The task is to find the strain along [001] under uniaxial stress at which the band gap of BaHf2PbO6 (Pmm2) reaches 3.562 eV, within 0.004 eV, using PBEsol calculations in ABINIT. Runs are possible at 0, +0.8, +1.6 and +2.4 % only, so the answer has to be one of these settings.

At 0 %, the first run yields 3.508 eV.

Starting at the edge of the range produced a result that was too low. The search therefore continues on the one remaining side with +1.6 %, for which the calculation gives 3.564 eV.

Here the target of 3.562 eV is met within the tolerance, after two runs in total.

By interpolating between the runs, the setting that gives exactly 3.562 eV comes to about +1.543 %.